For Cu2AgPd (P4/mmm), we look for the biaxial strain in the (001) plane that brings the density to 9.994 g/cm³, allowing a tolerance of 0.004 g/cm³. Each run is a calculation with SevenNet-0 in SevenNet. The calculations are limited to a fixed set of settings, namely -1.5, -0.75, 0, +0.75 and +1.5 %, and no values in between are available.

At 0 %, the starting point, the result is 9.943 g/cm³.

The value so far is too low. Since stretching a crystal usually lowers its density, the next setting should lie on the side this indicates, and so we take -1.5 %, which gives 9.992 g/cm³. That lies within the tolerance of the target, so the search ends here.